To find which of 13 films that contain selenium reaches an ionisation energy of 5.25 eV within 0.07 eV, the candidates are calculated one after another with VASP at the r2SCAN level.

As a starting point, the mean nearest-neighbour distance of every candidate is available from earlier calculations, and these values are given in the following table.

| candidate | crystal structure | film | mean nearest-neighbour distance (Å) |
|---|---|---|---|
| Cd2TeSe(110) | – | 9 Å, Te at the surface | 2.657 |
| CdSe(10-10) | wurtzite | 11.2 Å | 2.606 |
| MgBeSe2(11-20) | P3m1 | 5.8 Å | 2.268 |
| NaCuSe(100) | P4/nmm | 10.1 Å | 2.567 |
| AlInTl2Se4(100) | I-42m | 4.0 Å | 2.676 |
| Li2Se(111) | antifluorite | 13.7 Å | 2.569 |
| ZnSe(10-10) | wurtzite | 10.4 Å | 2.398 |
| Ge4SnTe4Se(11-20) | R3m | 6.3 Å | 2.650 |
| Ag4TeSe(010) | Pc | 4.3 Å | 2.552 |
| SnPbTeSe(11-20) | R3m | 6.6 Å | 2.798 |
| Pb2SeS(11-20) | R-3m | 8.6 Å | 2.770 |
| CaSe(110) | rock salt | 10.4 Å | 2.902 |
| InAgSe2(11-20) | R-3m | 3.9 Å | 2.478 |

Earlier results for films that contain selenium point to a common trend: where the mean nearest-neighbour distance is larger, the ionisation energy is mostly lower. This relation guided the choice of candidates. Calculated first, Li2Se(111) has an ionisation energy of 4.78 eV. As the result falls short of the target, the search turns to a crystal with a smaller mean nearest-neighbour distance, namely InAgSe2(11-20) (2.478 Å), and obtains 6.20 eV. The linear estimate points to a mean nearest-neighbour distance of about 2.539 Å, and among the crystals still available Ag4TeSe(010), at 2.552 Å, lies closest. It gives 5.24 eV. This crystal is therefore the one that was sought, and the search ended there.